The question is which of 12 crystals that contain titanium reaches an elastic constant C33 of 244 GPa, within 20 GPa. Each candidate is calculated in turn, with PET-OMAD-S in UPET.

Table: formation energy for each candidate, from earlier calculations.

```
candidate    structure  formation energy (eV/atom)
Ti6InPb          P-6m2                     -0.1510
TiTaN2             P-6                     -1.4866
Ti2CdN2           P4mm                     -0.9394
HfTi3WC5           R3m                     -0.7639
ScTi6Ta          P-6m2                      0.0586
ZrTi2CN2        I4/mmm                     -1.5530
Ti2CuRu         P4/mmm                     -0.3694
Ti3SiC2       P6_3/mmc                     -0.9301
TiTa2Nb2N5      I4/mmm                     -1.3270
Ti2NbAl10W3       P4mm                     -0.2052
TiAl6W          P4/mmm                     -0.2769
Ti2TaAl5        P4/mmm                     -0.3411
```

The choice uses a trend seen before in crystals that contain titanium. Crystals of this kind with a higher formation energy mostly have a lower elastic constant C33.

Run 1 is for TiTa2Nb2N5. It gives 591 GPa. The last result is too high, so the search moves to a higher formation energy. TiAl6W (-0.2769 eV/atom) gives 252 GPa. It matches 244 GPa within the tolerance. The search ends with this crystal.